Here we search among 15 crystals that contain tin for a crystal with a minimum direct gap of 4.5 eV, give or take 0.2 eV. Each candidate is calculated separately with PBE0 in VASP. It is important to know that the atomic positions and cell shapes came from an earlier relaxation with PBE+D3(BJ).

The table below gives the mean atomic mass of each candidate, a value we already know before the search begins.

```
candidate     structure  mean atomic mass (u)
SnH4               Pban                  24.5
HfSnSe3S           P3m1                  94.4
ZrSnCl8              P2                  49.4
SnCl4              P2/c                  52.1
ZrSnSe3S           P3m1                  79.8
HfSn3Se8          P-3m1                  97.2
SnF4               P2/c                  38.9
SnI4               P2/c                 125.3
PtSnS4             P2/m                  73.7
PtSnS4            P-3m1                  73.7
SnS2          CdI2 type                  60.9
Sn2CO2            I-4m2                  56.3
TiSn2Se3S3         P3m1                  68.7
TiSn3Se6S2         P3m1                  78.5
HfTiSn3Se5S5       P3m1                  75.8
```

Earlier results for crystals that contain tin show that those with a higher mean atomic mass mostly have a smaller minimum direct gap, and we can use this to guide our choice.

Our first choice is Sn2CO2. Its minimum direct gap turns out to be 1.9 eV. The result is too low. Following our rule, we turn to SnF4, which has a lower mean atomic mass of 38.9 u, and obtain 6.3 eV. From a linear estimate based on the last two results, the target lies at a mean atomic mass of about 46.0 u. Among those left, ZrSnCl8 is nearest (49.4 u) and gives 4.4 eV. That is close enough to 4.5 eV, which makes this crystal the one we wanted. We needed three runs to find it.